Finding a target effective electron mass among crystals that contain tellurium

We look for a crystal with an effective electron mass of 0.60 mₑ, allowing 0.01 mₑ, among 10 crystals that contain tellurium. One candidate at a time is calculated with GLLB-SC in GPAW 26.7.0. All structures were first relaxed with rev-vdW-DF2. Only then were the listed properties calculated, with a different method.

Previous calculations provide the minimum direct gap of each candidate. They are listed in the table below.

```
candidate           minimum direct gap (eV)
Sn2BiSb3Te8 (Cm)                      0.395
GeBi2Sb2Te7 (P3m1)                    0.557
Ge2SbAsTe5 (P3m1)                     0.410
GeBi3SbTe7 (P3m1)                     0.714
MoTeSe (P-3m1)                        1.442
WTeSe (Pnnm)                          1.308
WMo3Te5Se3 (P3m1)                     0.730
GeBiSbTe4 (R3m)                       0.718
Ge8TeSe4S3 (Pm)                       1.286
MoTe2 (P6_3/mmc)                      1.372
```

For crystals that contain tellurium, previous results suggest a simple guide: where the minimum direct gap is larger, the effective electron mass is mostly larger as well. The candidates are picked with this in mind.

For MoTe2, the first candidate, the calculated effective electron mass is 0.49 mₑ.

The result falls short, and the next choice is MoTeSe, whose minimum direct gap of 1.442 eV is larger. It yields 0.60 mₑ.

This crystal meets the target of 0.60 mₑ, and the search stops after two runs.